We want the strain along [110] under uniaxial stress at which InAs (zinc blende) has a mean nearest-neighbour distance of 2.5903 Å, with a tolerance of 0.0007 Å. Each run is an r2SCAN50 calculation in VASP. The available settings are -2.25, -1.5, -0.75 and 0 %. Values between them cannot be run.

At 0 %, the first run gives 2.6046 Å.

The next run uses -1.5 % and gives 2.5950 Å. This choice follows from two facts: the value so far is too high, and stretching a crystal usually moves its atoms apart.

The linear estimate from the last two runs is about -2.23 %. At -2.25 %, the nearest available setting, the result is 2.5901 Å.

No further runs are needed, because this value is within the tolerance. In total, the search took three runs.

The table below lists all runs described above, in the order in which they were made.

```
strain (%)  mean nearest-neighbour distance (Å)
0                                        2.6046
-1.5                                     2.5950
-2.25                                    2.5901
```